The question is which share of V replaced by Mo gives V3Ge (Pm-3n) a density of states near the Fermi level of 1.31 states/eV per atom, to within 0.01 states/eV per atom. I answered it with optPBE-vdW calculations in VASP. Geometries come from an earlier relaxation with r2SCAN. Runs are only available at 0, 4.17, 8.33 and 16.67 %.

At 16.67 % the result is 1.13 states/eV per atom. The value from the first run, at the edge of the available settings, is too low. That leaves one direction only, and 8.33 % gives 1.22 states/eV per atom.

Not far enough yet. Going further, to 4.17 %, gives 1.26 states/eV per atom. Correct direction, too small a step. Next run at 0 %: 1.31 states/eV per atom. This is within the tolerance, and the search is done.